Which of the crystals of space group Pmmn meets a density target

Target density 5.81 g/cm³, tolerance 0.30 g/cm³, among 11 crystals of space group Pmmn. Calculations one candidate at a time, PBE in VASP 6.6.1. Candidates with their known mean atomic mass:

| candidate | mean atomic mass (u) |
|---|---|
| HfNbO4 | 55.9 |
| MgTi2O5 | 25.0 |
| TaNi3 | 89.3 |
| MnFeCoNi | 57.1 |
| Nb3CN2 | 53.1 |
| ScTiN2 | 30.2 |
| Ni3Pd | 70.6 |
| Au3Bi | 200.0 |
| HfPd4Si | 105.4 |
| GePbTeS | 109.9 |
| ZrHfN2 | 74.4 |

For crystals of space group Pmmn, mean atomic mass and density have mostly risen together in earlier results: a higher mean atomic mass, a higher density. Candidates are picked accordingly.

The first candidate, Au3Bi, gives 15.49 g/cm³. A lower mean atomic mass should lower the result. Candidate MnFeCoNi (57.1 u) gives 8.19 g/cm³. Since the value is above the target, MgTi2O5 follows, with its lower mean atomic mass of 25.0 u. It gives 3.32 g/cm³. Linear estimate from the last two results: mean atomic mass about 41.4 u. Closest remaining candidate ScTiN2 (30.2 u) gives 4.80 g/cm³. Since the value is below the target, Nb3CN2 follows, with its higher mean atomic mass of 53.1 u. It gives 8.04 g/cm³. End of search, five runs in total. By the results and the rule used to choose candidates, the mean atomic mass sought lies between 30.2 u and 53.1 u. No untried candidate has a mean atomic mass in this window. Closest: ScTiN2, with 4.80 g/cm³.